Control of the minimum direct gap of GeBiSb3Te7 (P3m1) through the biaxial strain in the (0001) plane

I searched for the biaxial strain in the (0001) plane at which the calculated minimum direct gap of GeBiSb3Te7 (P3m1) equals 0.214 eV within 0.005 eV. All runs used rev-vdW-DF2 in Quantum ESPRESSO 7.5. Only a fixed set of settings could be run, namely -1.5, -0.75, 0 and +0.75 %.

My first calculation was made at 0 % and gave 0.183 eV. As the result was below the target and its direction of change was not yet known, I tried +0.75 % next and obtained 0.151 eV. A straight line through the last two runs reaches the target at about -0.73 %. The nearest available setting is -0.75 %, and it gave 0.216 eV. This is within the tolerance, so the search ended there after three runs.